Task: pick out, from 14 crystals that contain aluminium, one with a minimum direct gap of 0.434 eV (within 0.100 eV). The minimum direct gap comes from PW91 runs in GPAW, one crystal per run. Structural relaxation was done first, with PBE, not with the method used for the values here.

The mean atomic mass is already known for every candidate. It is listed below.

```json
[
  {"candidate": "AlBiO3", "structure": "C2/m", "mean atomic mass (u)": 56.79},
  {"candidate": "Al4AsP3", "structure": "Cm", "mean atomic mass (u)": 34.47},
  {"candidate": "NaAlMo2O8", "structure": "P2", "mean atomic mass (u)": 30.82},
  {"candidate": "ScAl2GaN4", "structure": "Cm", "mean atomic mass (u)": 28.08},
  {"candidate": "AlAgTe2", "structure": "I-42d", "mean atomic mass (u)": 97.51},
  {"candidate": "Al3Ga2As2P3", "structure": "Imm2", "mean atomic mass (u)": 46.32},
  {"candidate": "AlN", "structure": "wurtzite", "mean atomic mass (u)": 20.49},
  {"candidate": "Al3GaSb2As2", "structure": "Fmm2", "mean atomic mass (u)": 68.00},
  {"candidate": "ScAlBi2O6", "structure": "P4/mmm", "mean atomic mass (u)": 58.59},
  {"candidate": "AlIn2AsP2", "structure": "P3m1", "mean atomic mass (u)": 65.58},
  {"candidate": "YAlGaN3", "structure": "P2_1", "mean atomic mass (u)": 37.94},
  {"candidate": "GaAlN2", "structure": "Cm", "mean atomic mass (u)": 31.18},
  {"candidate": "AlGa2InO6", "structure": "Cm", "mean atomic mass (u)": 37.72},
  {"candidate": "Al2Ga4Sb3P3", "structure": "P-4m2", "mean atomic mass (u)": 65.92}
]
```

We use a rule from earlier results for crystals that contain aluminium. A higher mean atomic mass usually comes with a smaller minimum direct gap. This guides the choice. Our first choice is AlBiO3. The calculation gives 1.521 eV. This is above the target. Next comes Al3GaSb2As2, whose mean atomic mass is higher: 68.00 u. It gives 0.492 eV. With 0.492 eV, Al3GaSb2As2 is on target. We needed two runs.